# Finding the biaxial strain in the (0001) plane that gives AuSn (NiAs type) the right density

At what biaxial strain in the (0001) plane does AuSn (NiAs type) arrive at a density of 12.01 g/cm³, give or take 0.04 g/cm³? The search below answers this with r2SCAN+D3(BJ) calculations in VASP 6.6.1. Runs are available at -2.4, -1.2, 0, +1.2 and +2.4 % and at no other settings.

A first calculation at 0 % yields 11.68 g/cm³. So far the result is too low. Physics offers a guide here: stretching a crystal usually lowers its density. Following that hint, the next run uses −1.2 % and yields 11.86 g/cm³. A linear estimate from the last two runs points to roughly −2.2 %, so the next run uses the nearest available setting, −2.4 %, and yields 12.01 g/cm³. The result sits close enough to the target to count as a hit, and the search finishes after three runs.